Biaxial strain in the (100) plane and the volume per atom of Ti4NiP (P4/mcc)

At which biaxial strain in the (100) plane does the volume per atom of Ti4NiP (P4/mcc) come to 14.513 Å³, within a tolerance of 0.020 Å³? This is established through calculations with PBEsol using Quantum ESPRESSO 7.5. For this purpose, computations are limited to the values -1.5, -0.75, 0, +0.75 and +1.5 %.

A first calculation is carried out at -1.5 % and returns 14.124 Å³. The result so far is too low. The relation that stretching a crystal usually gives it more volume determines the side on which the search continues, and the calculation at -0.75 % yields 14.221 Å³.

A linear estimate based on the last two results places the target near +1.51 %. The run is therefore made at +1.5 %, the closest available setting, and yields 14.509 Å³. The value falls within the accepted tolerance, which brings the search to an end after three runs.